### Finding the pressure that gives InAgSi2O6 (I-42m) the wanted lattice parameter c

At which pressure does the lattice parameter c of InAgSi2O6 (I-42m) reach 7.3154 Å, within 0.0050 Å? I answer this question with SevenNet-l3i5+D3(BJ) calculations in SevenNet 0.13.0. The settings at which I am able to carry out runs are 0, 4, 8 and 12 GPa.

I start with a run at 12 GPa and obtain 7.2533 Å.

My result is too low at this point. Since pressure usually shortens the lattice parameters, the next setting should be 8 GPa. It gives 7.2804 Å.

The linear estimate from the last two runs puts the target at about 2.8 GPa. The nearest setting I can use is 4 GPa, and there I get 7.3061 Å.

Going in the same direction, I try 0 GPa next, since the last step did not go far enough. It gives 7.3292 Å.

No setting meets the tolerance. The target of 7.3154 Å lies between the results for 0 GPa and 4 GPa, which are neighbours, but neither is close enough. The closest is 4 GPa, with 7.3061 Å. A straight line between the two results reaches the target at about 2.4 GPa.